# Finding the share of Se replaced by S at which SrSe (rock salt) reaches a target longitudinal speed of sound

For SrSe (rock salt), which share of Se replaced by S brings the longitudinal speed of sound to 4.7 km/s, within 0.1 km/s? We calculate it with PBEsol, using VASP 6.6.1. The available runs are at 0, 25, 50, 75 and 100 % only.

We start at 75 % and get 4.9 km/s.

That is too high. One run does not tell us which way to go, so we try 25 % next and get 4.5 km/s.

From the last two runs, a straight line gives about 50 %. Closest available is 50 %, which gives 4.7 km/s.

That lands within the tolerance around the target 4.7 km/s, and we stop.